The lattice parameter b of AlGa3B2N6 (Amm2) as a function of pressure

Calculations with rev-vdW-DF2 in VASP 6.6.1 serve to establish the pressure at which AlGa3B2N6 (Amm2) attains a lattice parameter b of 2.8953 Å, within 0.0006 Å. The available runs are restricted to the settings 0, 0.5, 1 and 2 GPa.

A first calculation at 0 GPa gives 2.9013 Å.

As the current value is too high and pressure usually shortens the lattice parameters, the search moves to 0.5 GPa. The result there is 2.8981 Å.

The last two results, joined by a straight line, reach the target at roughly 0.94 GPa. At 1 GPa, the nearest available setting, the result is 2.8950 Å.

The value is within the tolerance of the target, so the search stops here, after three runs in total.